This search looks for an electronic permittivity of 2.685, within 0.100, among 9 crystals that contain titanium. Each candidate is calculated in turn, using PBE+D3(BJ) in VASP. The table lists the minimum direct gap of each candidate from earlier calculations.

| candidate | minimum direct gap (eV) |
|---|---|
| TiPbBr6 (R3) | 1.4 |
| TiF4 (I4/mmm) | 3.0 |
| TiCl4 (P2/c) | 2.4 |
| ZrTiCl8 (P2) | 2.5 |
| ZrHf2TiBr4N4 (Fmm2) | 1.4 |
| TiSnN2Cl2 (Pmm2) | 1.4 |
| TiSnF8 (Cmmm) | 3.6 |
| HfTiCl8 (P2) | 2.4 |
| TiPbCl6 (R3) | 2.0 |

The choice follows a trend seen in earlier results for crystals that contain titanium. When the minimum direct gap is larger, the electronic permittivity is mostly lower.

First candidate: TiPbCl6. Result: 4.486. This is too high. So a crystal with a larger minimum direct gap is next: TiF4, with 3.0 eV. It gives 2.920. Above the target, so we move to a larger minimum direct gap. TiSnF8 has 3.6 eV and gives 2.641. This is the one that was looked for. The search stops after three runs.